Screening films that contain sulfur for a desired band gap

Among 9 films that contain sulfur, a crystal is sought whose band gap is 2.9 eV, within 0.1 eV. Each candidate is calculated in turn with PBEsol+D3(BJ), using SIESTA. Values of mean nearest-neighbour distance from prior calculations are available for all candidates:

| candidate | crystal structure | film | mean nearest-neighbour distance (Å) |
|---|---|---|---|
| CaSO4(110) | F-43m | 6.0 Å | 1.62 |
| HgS(110) | zinc blende | 4.2 Å | 2.47 |
| Zn3SeS2(010) | Imm2 | 11.6 Å | 2.31 |
| La3Ga3S2O7(100) | – | 8 Å, S at the surface | 2.09 |
| MgHgS2(11-20) | R3m | 4.1 Å | 2.41 |
| KBiS2(11-20) | R-3m | 6.2 Å | 2.84 |
| CdS(11-20) | wurtzite | 4.1 Å | 2.45 |
| Cd2HgS3(11-20) | P3m1 | 4.1 Å | 2.45 |
| In2S3(11-20) | R-3c | 9.9 Å | 2.53 |

The choice is guided by earlier results for films that contain sulfur: in these, a larger mean nearest-neighbour distance mostly accompanies a smaller band gap.

The first candidate is In2S3(11-20), whose band gap comes out as 0.5 eV. The value lies below the target. The next candidate has a smaller mean nearest-neighbour distance: La3Ga3S2O7(100), at 2.09 Å, which gives 1.6 eV. This is too low, so a crystal with a smaller mean nearest-neighbour distance is taken next: CaSO4(110), whose mean nearest-neighbour distance is 1.62 Å. It gives 5.4 eV. Status: no match. Wanted mean nearest-neighbour distance: between 1.62 Å and 2.09 Å, as inferred from the results so far and the search rule. Untried candidates in that range: none. Closest result: La3Ga3S2O7(100), 1.6 eV.